## MoN (P6_3/mmc): matching a target volume per atom by adjusting the strain along [0001] under uniaxial stress

Our aim is a volume per atom of 10.293 Å³ for MoN (P6_3/mmc), within 0.005 Å³. The setting to vary is the strain along [0001] under uniaxial stress, and each run is a SevenNet-0 calculation in SevenNet. Runs can be done at 0, +0.8, +1.6 and +2.4 %, but not at any setting in between or beyond.

Our starting point is 0 %, which gives 10.223 Å³. The current result is too low. Given that stretching a crystal usually gives it more volume, the setting +1.6 % is the sensible next step, and it yields 10.290 Å³. That is close enough to the target of 10.293 Å³, so the search ends after two runs.